Among 13 films with (11-20) faces that contain germanium, the one with an ionisation energy of 5.030 eV, within 0.040 eV, was sought. The ionisation energy was calculated for one candidate at a time at the LDA level with SIESTA. The atomic positions and cell parameters had been optimized with PBEsol before these calculations were performed. For each candidate, the band gap obtained in earlier calculations is summarized in the table below.

| candidate | crystal structure | film | band gap (eV) |
|---|---|---|---|
| Si3Ge2Sn(11-20) | P3m1 | 8.1 Å, H-capped | 1.18 |
| GeSe(11-20) | R3m | 21.5 Å | 0.46 |
| SiGe(11-20) | wurtzite | 3.9 Å, H-capped | 2.96 |
| Si2Ge3Sn(11-20) | P3m1 | 8.1 Å, H-capped | 1.16 |
| GeSnSeS(11-20) | R3m | 6.0 Å | 0.48 |
| MgGeO3(11-20) | R-3 | 5.0 Å | 2.57 |
| Si3Ge(11-20) | P3m1 | 5.8 Å, H-capped | 2.10 |
| Si2GeSn(11-20) | R3m | 8.1 Å, H-capped | 1.10 |
| Si2Ge(11-20) | P-3m1 | 3.9 Å, H-capped | 2.03 |
| Ge(11-20) | P6_3/mmc | 6.0 Å, H-capped | 1.99 |
| GeSn(11-20) | R-3m | 4.3 Å, H-capped | 1.50 |
| LiGaGe(11-20) | P6_3mc | 4.2 Å | 0.21 |
| GeSnTeSe(11-20) | R3m | 6.3 Å | 0.44 |

The choice of the next candidate was based on earlier results for films with (11-20) faces that contain germanium, according to which a larger band gap is mostly accompanied by a higher ionisation energy.

The search was started with Si3Ge2Sn(11-20), giving 4.694 eV.

This result is too low, so a crystal with a larger band gap was chosen next: GeSn(11-20), whose band gap is 1.50 eV. It gave 5.041 eV.

Agreement within the tolerance was thereby obtained, and the search among the crystals was ended after two runs.